The change in volume per atom of point defects in crystals that contain selenium: a search for a given value

Among 9 point defects in crystals that contain selenium, a crystal with a change in volume per atom of -0.277 %, within 0.060 %, was sought. Candidates were calculated one after another with SevenNet-l3i5+D3(BJ) in SevenNet.

Before the search, the distance to the site's neighbours of every candidate was available from earlier work, and these values were tabulated as follows.

```
candidate,crystal structure,defect,mean distance to neighbours (Å)
TiSnSe4,P3m1,"As-doped, cell of 24 atoms",2.5743
WMo3Se5S3,P3m1,20% As,2.5579
W4Te3Se5,P3m1,"Sb-doped, cell of 36 atoms",2.7481
BiSe,P-3m1,5.56% Pb,3.0667
WTeSe,P3m1,8.33% Bi,2.8366
Hf2Se3S,P3m1,"Ta-doped, cell of 24 atoms",2.5595
Zr2Hf3Se7S3,P3m1,"Cl-doped, cell of 45 atoms",2.6883
MoSeS,Cm,"V-doped, cell of 24 atoms",2.4339
Ga3InTeSe3,P3m1,"Cl-doped, cell of 32 atoms",2.6292
```

For point defects in crystals that contain selenium, a larger distance to the site's neighbours had mostly coincided with a larger change in volume per atom in earlier results, so candidates were selected with this in mind.

1. Starting with Cl-doped Ga3InTeSe3, the change in volume per atom was found to be 1.020 %.
2. As the result lay above the target, V-doped MoSeS was taken next for its smaller distance to the site's neighbours of 2.4339 Å, and it gave -0.236 %.

It was thus the crystal the search had aimed at, and no further candidates were examined.